**Target maximum zone-centre phonon frequency without LO shift in crystals of space group Amm2 that contain oxygen: candidate search**

Which of 8 crystals of space group Amm2 that contain oxygen has a maximum zone-centre phonon frequency without LO shift of 833.36 cm⁻¹, within 2.00 cm⁻¹? The maximum zone-centre phonon frequency without LO shift is calculated with SevenNet-0+D3(BJ) in SevenNet 0.13.0 for one candidate at a time.

Earlier calculations give the following values of bulk modulus for the candidates.

| candidate | bulk modulus (GPa) |
|---|---|
| KLaTi2O6 | 147.2 |
| KScSn2O6 | 119.9 |
| Ga4SiSnO10 | 181.6 |
| HfTiPb2O6 | 122.8 |
| Bi4BrCl3O4 | 47.2 |
| KLaSn2O6 | 142.2 |
| Sr2ZrTiO6 | 130.6 |
| ScTaPb2O6 | 112.4 |

Earlier results for crystals of space group Amm2 that contain oxygen show that those with a higher bulk modulus mostly have a higher maximum zone-centre phonon frequency without LO shift. This guides the choice of candidates. The search begins with HfTiPb2O6, which gives 705.87 cm⁻¹. The value is too low. Ga4SiSnO10, with a higher bulk modulus of 181.6 GPa, comes next and gives 833.82 cm⁻¹. This is the crystal that was sought. The search ends.